The question is which of 11 crystals of space group Cm has a maximum zone-centre phonon frequency without LO shift of 346.93 cm⁻¹, within 4.00 cm⁻¹. The maximum zone-centre phonon frequency without LO shift is calculated for one candidate at a time with GFN1-xTB in tblite 0.8.0. For each candidate, mean nearest-neighbour distance is already known from earlier calculations and is listed here:

```
candidate   mean nearest-neighbour distance (Å)
Si2Ge3Sn5                                 2.552
Si5Ge3Sn2                                 2.454
Si4SnC5                                   1.925
WMo4S10                                   2.442
Al4SbP3                                   2.388
Al8SbP7                                   2.394
AlGa3SbAs3                                2.484
Si3GeSn6                                  2.561
In8SbP7                                   2.591
Al6SbAsP4                                 2.388
In6SbAs3P2                                2.613
```

For crystals of space group Cm, earlier results show that a larger mean nearest-neighbour distance mostly goes with a lower maximum zone-centre phonon frequency without LO shift. This was used to guide the choice.

For In6SbAs3P2, taken as the first candidate, 336.30 cm⁻¹ is obtained. The value is too low. A candidate with a smaller mean nearest-neighbour distance, In8SbP7 at 2.591 Å, was calculated next and yields 344.35 cm⁻¹. The search therefore stops here, since this is the crystal that was sought.